I looked for the pressure at which Ti2GaC (P6_3/mmc) has a volume per atom of 13.34 Å³, allowing 0.01 Å³ either way, and used PBEsol in the unnamed plane-wave code for every run. The available settings are 0, 0.3, 0.7 and 1.5 GPa. No runs are possible between or beyond these values.

I began with a run at 1.5 GPa and got 13.21 Å³. The current value is too low. Pressure lowers the volume per atom, so I chose 0.7 GPa as the next setting. It gave 13.28 Å³. A straight line through the last two runs reaches the target at about 0.01 GPa. The nearest setting available is 0 GPa, and it gave 13.34 Å³. Since this lies within the tolerance, no further runs were needed. The search took three runs in total.